The target is a density of 4.030 g/cm³ for Si2GeN4 (Cc), with a tolerance of 0.010 g/cm³. The setting to be varied is the biaxial strain in the (001) plane. All runs use GFN1-xTB in tblite 0.8.0. Runs are possible at -2, -1, 0, +1 and +2 %, and at no other setting.

The first setting is +2 %. It gives 3.934 g/cm³.

So far the result is too low. It is known that stretching a crystal usually lowers its density. The search therefore moves to +1 %. The value there is 3.983 g/cm³.

On a linear estimate, the target lies at about 0.0 %. The nearest setting we can use is 0 %. There the value is 4.033 g/cm³.

This is within the tolerance. No further run is needed.

The following table summarises the runs. The order is that in which they were carried out.

```
strain (%)  density (g/cm³)
2                     3.934
1                     3.983
0                     4.033
```